This search asks at which strain along [001] under uniaxial stress ZnSnO3 (C2/m) reaches a mean nearest-neighbour distance of 1.972 Å, within 0.001 Å. LAMMPS with rigid-ion Morse supplies the values. The available runs use -3, -1.5, 0, +1.5 and +3 %, and nothing lies in between.

The first run, at -1.5 %, gives 1.960 Å. At this point the value is too low. The next run uses 0 %, because stretching a crystal usually moves its atoms apart, and it gives 1.963 Å. A linear estimate gives about +4.5 %. Since +3 % is the nearest available setting, we run it and get 1.972 Å. That is close enough to the target of 1.972 Å, and the search ends here.